This section looks for the biaxial strain in its plane at which the film height of Zn2BrN (single layer) is 3.631 Å, within 0.005 Å. All runs use LDA in SIESTA 5.4.2. Calculations can be carried out only at the following settings: -2, -1, 0, +1 and +2 %.

The search starts at 0 %, which gives 3.602 Å. A second run at -1 % is needed, as the value is too low and one point does not show the direction. It gives 3.628 Å. That result lies within the tolerance, so the search stops here after two runs.